## Screening of crystals that contain tin for a target effective electron mass

To identify a crystal with an effective electron mass of 0.49 mₑ (tolerance 0.01 mₑ) among 11 crystals that contain tin, PBEsol calculations were run in CP2K 2026.2 for one candidate at a time. Prior to these calculations, the structures were relaxed with r2SCAN.

The table below gives the band gap for each candidate, as obtained in previous calculations.

```
candidate            band gap (eV)
Hf3SnO8 (Amm2)               3.008
ZrSn2Pb3O9 (Pmm2)            1.520
ZrHfSnO6 (P3m1)              2.691
Ba3HfSn2O9 (P4/mmm)          1.334
HfSiGeSnO8 (Cmmm)            1.853
SiSn3O8 (P2/m)               1.274
Ba2TiSnO6 (P4mm)             2.446
BaSrHfSnO6 (P4/mmm)          1.845
BaAl2SnO6 (I-42m)            0.900
Hf2SiSnO8 (Imm2)             2.428
SnSiO4 (P-6m2)               2.747
```

For crystals that contain tin, previous results indicated that a larger band gap was mostly accompanied by a larger effective electron mass. This trend was used to choose the next candidate.

1. The search began with ZrHfSnO6, which gave 0.68 mₑ.
2. Since the value exceeded the target, the next candidate had a smaller band gap. This was BaSrHfSnO6 (1.845 eV), which gave 0.35 mₑ.
3. Fitting a straight line to the last two points gave a band gap of roughly 2.204 eV for the target. The candidate nearest to this, Hf2SiSnO8 (2.428 eV), gave 0.49 mₑ.

With this result, the crystal that was looked for had been found.